To find the biaxial strain in its plane at which TiSe2 (single layer) has a mean nearest-neighbour distance of 2.563 Å (within 0.001 Å), calculations were run with PBE using CP2K. The settings covered by the runs are -2, -1, 0, +1 and +2 %. No other settings can be checked with this data.

At 0 %, the first calculation gives 2.570 Å. So far the value is too high. It is known that stretching a crystal usually moves its atoms apart. This points to −1 % as the next setting, and the run there gives 2.563 Å. This meets the target of 2.563 Å within the tolerance. The search took two runs in total.